Reaching a set lattice parameter c in Si3Sn (P3m1) by adjusting the share of Sn replaced by Ge

Which share of Sn replaced by Ge brings the lattice parameter c of Si3Sn (P3m1) to 6.46 Å, give or take 0.01 Å? The answer comes from MACE-MPA-0 calculations in MACE. No values are stored for settings other than 0, 33.3, 66.7 and 100 %.

Starting at 0 % gives a value of 6.76 Å. A first run at the edge of the range gave a value that was too high. Because settings remain on one side only, 33.3 % is tried next. It gives 6.64 Å.

The last step went the right way but not far enough, so the next run goes further, to 66.7 %. It gives 6.55 Å. The change went the right way and fell short, so the search continues to 100 %, where the result is 6.46 Å. With the target of 6.46 Å met within the tolerance, the search ends.